Suppose we need the lattice parameter a of TiB2 (P6/mmm) to be 3.023 Å, to within 0.001 Å. At which pressure does that happen? Calculations with PBE in VASP 6.6.1 can tell us. In this tutorial, the only settings we can run are 0, 1.5, 3 and 4.5 GPa.

As a first run, we take 0 GPa. This gives 3.033 Å. So far the value is too high. Since pressure usually shortens the lattice parameters, the next setting should lie on the side this points to, so we try 1.5 GPa. It gives 3.028 Å. Using a straight line through the two latest results, the estimate is about 3.0 GPa. The closest setting we can use is 3 GPa, and it yields 3.023 Å. Here the result matches the target of 3.023 Å within the tolerance, and the search ends.